## Screening crystals of space group P-43m for a target density

The task in this entry is to find, among 12 crystals of space group P-43m, one whose density is 4.75 g/cm³ within 0.10 g/cm³. Each candidate is calculated separately with LDA in VASP.

The table below gives the known mean atomic mass of all candidates.

```
candidate  mean atomic mass (u)
Ga4SbP3                   61.70
GaIn3Bi4                 156.26
Al3AsN4                   26.49
Ga3AlN4                   36.52
Hg4Se3S                  133.92
AlIn3Sb4                 107.31
B4As3N                    35.25
AlIn3As4                  83.89
SiGe7                     67.06
AlIn3P4                   61.92
Zn4SeS3                   54.58
AlB3P4                    22.91
```

Among crystals of space group P-43m, a higher mean atomic mass has mostly gone with a higher density in earlier results. I let this guide which candidate to try. The first candidate is AlIn3As4, and its density comes out as 5.34 g/cm³. Since the result lies above the target, I choose a candidate with a lower mean atomic mass. It is SiGe7 (67.06 u), and the result is 5.01 g/cm³. The linear estimate through the last two points is a mean atomic mass of 53.80 u. The nearest candidate still open is Zn4SeS3, with 54.58 u. The result is 4.68 g/cm³. That meets the target: Zn4SeS3 gives 4.68 g/cm³, after three runs in all.